Screening caesium vacancies for a specified defect formation energy

Which of 11 caesium vacancies has a defect formation energy of 2.546 eV, within 0.200 eV? The defect formation energy is calculated with PBE in VASP, one candidate at a time. Earlier calculations provide the maximum shift of a host atom listed below for each candidate.

| candidate | crystal structure | defect | max. shift of a host atom (Å) |
|---|---|---|---|
| CsOs2O6 | Fd-3m | Cs vacancy, cell of 35 atoms | 0.16 |
| CsFeSe2 | Immm | Cs vacancy, cell of 31 atoms | 0.57 |
| CsRbH2 | R-3m | Cs vacancy, cell of 27 atoms | 0.27 |
| CsSb2S4 | P-1 | Cs vacancy, cell of 27 atoms | 0.67 |
| CsI | CsCl type | Cs vacancy, cell of 31 atoms | 0.25 |
| CsRbGeF6 | F-43m | Cs vacancy, cell of 35 atoms | 0.06 |
| Cs3Y3N2 | P-62m | Cs vacancy, cell of 23 atoms | 0.53 |
| CsMgCl3 | P6_3/mmc | Cs vacancy, cell of 29 atoms | 0.06 |
| Cs2CdHgF6 | Fm-3m | Cs vacancy, cell of 29 atoms | 0.13 |
| Cs2O | R-3m | Cs vacancy, cell of 35 atoms | 0.46 |
| CsPt2Se3 | R-3m | Cs vacancy, cell of 23 atoms | 0.14 |

For caesium vacancies, earlier results link a larger maximum shift of a host atom to a lower defect formation energy in most cases. The choice follows this rule. The search starts with the Cs vacancy in CsFeSe2, which gives 2.284 eV. The result lies below the target, so the Cs vacancy in Cs3Y3N2 is tried next, as its maximum shift of a host atom is smaller (0.53 Å). It gives -0.315 eV. The Cs vacancy in Cs3Y3N2 gives a result further from the target, contrary to the rule of thumb. So more than maximum shift of a host atom matters. Next comes the Cs vacancy in CsI, chosen for its smaller maximum shift of a host atom of 0.25 Å because the last result was too low, and it yields 3.747 eV. Drawing a straight line through the two most recent results points to a maximum shift of a host atom of roughly 0.33 Å. Among the candidates left, the Cs vacancy in CsRbH2 lies closest, at 0.27 Å, and its calculation returned 2.459 eV. That is close enough to the target, and this crystal is the one looked for.